This section searches 17 crystals of space group Fm-3m that contain molybdenum for a density of states near the Fermi level of 0.839 states/eV per atom, with a tolerance of 0.040 states/eV per atom. The density of states near the Fermi level of each candidate is computed in turn with VASP 6.6.1 at the PBE level.

From earlier calculations, the volume per atom of each candidate is known. The values are given in the following table.

```
candidate	volume per atom (Å³)
Rb2MoCl6	29.8
CrMoTe6	37.3
W3Mo	16.1
Nb3Mo	17.4
Ti3Mo	16.5
CrMoS6	24.2
Cs2CdMoF6	24.8
Ba2CoMoO6	13.5
Ag3Mo	17.3
Cs2ZnMoF6	23.7
Ba2TiMoO6	13.3
TiMoPb2O6	12.8
Ba2FeMoO6	13.6
CrMoSe6	29.0
Ca2TiMoO6	12.1
Mo3Si	14.9
AlMo3	15.5
```

For crystals of space group Fm-3m that contain molybdenum, earlier results indicate that the density of states near the Fermi level is mostly higher when the volume per atom is larger. This rule guided the next choice. Starting with Nb3Mo, the calculated density of states near the Fermi level is 1.096 states/eV per atom. Because the result is too high, TiMoPb2O6 is calculated next, as its volume per atom of 12.8 Å³ is smaller. It gives 0.389 states/eV per atom. A straight line through the last two results puts the target at a volume per atom of about 15.7 Å³. Of the crystals left, AlMo3 comes nearest, at 15.5 Å³, and gives 0.849 states/eV per atom. The result matches the target of 0.839 states/eV per atom, so this is the crystal sought. The search took three runs.